# How the pressure sets the minimum direct gap of Pb3SeO6 (Cmcm)

The aim here is to find the pressure at which Pb3SeO6 (Cmcm) has a minimum direct gap of 1.675 eV, to within 0.020 eV, using rVV10 in the unnamed plane-wave code. The calculations are limited to a fixed set of settings, namely 0, 1.5, 3 and 6 GPa.

We start at 6 GPa, which gives 1.349 eV. With the first run already at an end of the range and its value too low, there was just one direction left to go. Moving that way to 3 GPa gave 1.498 eV. From a linear estimate based on the last two runs, the target lies at about -0.6 GPa. Running at 0 GPa, the nearest available setting, yields 1.677 eV. That is within the tolerance, so the search stops here.